### Crystals that contain zinc: selection of a crystal with a given volume per atom

Among 12 crystals that contain zinc, a crystal with a volume per atom of 14.30 Å³ ± 0.70 Å³ is sought. Candidates are calculated one after another using Quantum ESPRESSO at the PBE level.

The candidates and their previously known mean atomic masses are as follows.

| candidate | structure | mean atomic mass (u) |
|---|---|---|
| Zn3Te2Se | P3m1 | 88 |
| Mg5ZnO6 | C2/m | 24 |
| Zn5Te3Se2 | I-4m2 | 87 |
| ZnF2 | Pbcn | 34 |
| ZnPbTe2 | I4/mcm | 132 |
| ZnPd3 | P6_3/mmc | 96 |
| HfTiZn2O6 | C2/m | 45 |
| Zn4SeO3 | P-43m | 49 |
| Cu2ZnSnS4 | I-42m | 55 |
| ZnF2 | fluorite | 34 |
| Zn3Cu7Au2 | P321 | 86 |
| Zn4BeSe5 | I-4m2 | 67 |

The choice of candidates is guided by earlier results for crystals that contain zinc, in which a higher mean atomic mass mostly goes with a larger volume per atom.

1. The search begins with ZnPbTe2, giving 28.88 Å³.
2. To bring the value down, the search moved to a lower mean atomic mass: Cu2ZnSnS4, with 55 u, gave 20.47 Å³.
3. As the last result is too high, Mg5ZnO6, with a lower mean atomic mass (24 u), was calculated next and gave 9.71 Å³.
4. To bring the value up, the next pick had a higher mean atomic mass. It was HfTiZn2O6, whose mean atomic mass was 45 u, and the result was 12.74 Å³.
5. A linear estimate from the last two points places the target near a mean atomic mass of 56 u. The closest remaining candidate is Zn4SeO3, at 49 u, which yielded 14.63 Å³.

The value falls within the tolerance, so the search was stopped at this crystal.